# Finding the strain along [100] under uniaxial stress that brings Zr2HfTiO8 (I-42m) to a chosen minimum direct gap

We look for the strain along [100] under uniaxial stress that brings the minimum direct gap of Zr2HfTiO8 (I-42m) to 3.54 eV, within 0.01 eV, using PBE calculations in CP2K. The structures come from an earlier relaxation with r2SCAN. Each candidate setting must come from this list: -3, -1.5, 0, +1.5 and +3 %.

A first calculation at 0 % yields 3.59 eV. Too high. To find the direction, we add a run at −1.5 % and obtain 3.60 eV. The result moved away from the target, so we go the other way, to +1.5 %, which returns 3.54 eV. That is within the tolerance, so the search stops here.